The question is at which strain along [0001] under uniaxial stress the transverse strain of Sn3Te2S (P-3m1) reaches -0.612 %, within 0.060 %. This can be answered with calculations using PBE in VASP. The set of settings is fixed at -2, -1, +1 and +2 %, and runs outside that set are not possible.

The first calculation is at -1 % and yields 0.321 %.

So far the result is too high, and because a crystal that is stretched in one direction usually shrinks across it, the search moves to +1 %. That run gives -0.304 %.

Fitting a straight line to the last two runs gives roughly +2.0 %. Taking the nearest available setting, +2 %, the result is -0.607 %.

At +2 % the result, -0.607 %, is close enough to -0.612 %, so the search ends after three runs.